What strain along [100] under uniaxial stress gives HfPtS4 (P2/m) the wanted band gap

I search for the strain along [100] under uniaxial stress that gives HfPtS4 (P2/m) a band gap of 1.341 eV (tolerance 0.004 eV), calculating with HSE06@PBE in GPAW 26.7.0. The geometries come from an earlier relaxation with PBE+D3(BJ). Runs are possible at -1.5, 0, +1.5 and +3 % only, so I have to work with those points.

Starting point: -1.5 %, giving 1.231 eV. My first run was at one end of the range of settings, and its value came out too low. That leaves only settings on one side, so I ran +1.5 % next. It gives 1.329 eV. Closer, but not there yet. I go on to +3 %, which gives 1.339 eV. That is within the tolerance, so I stop here after three runs.